**Required strain along [110] under uniaxial stress for a given band gap of MgF2 (rutile)**

I want to know at what strain along [110] under uniaxial stress the band gap of MgF2 (rutile) comes to 6.84 eV, within 0.01 eV, and I determine this from PBE calculations run in FLEUR. For this check, calculations are possible at -0.8, 0, +0.8 and +1.6 % only, and I cannot add intermediate settings.

The first run, at -0.8 %, gives 6.90 eV. The first run was at the end of the setting range, and its value was too high. With only one direction left, I moved to +0.8 %, which gave 6.84 eV. This value is acceptable, and I stopped the search.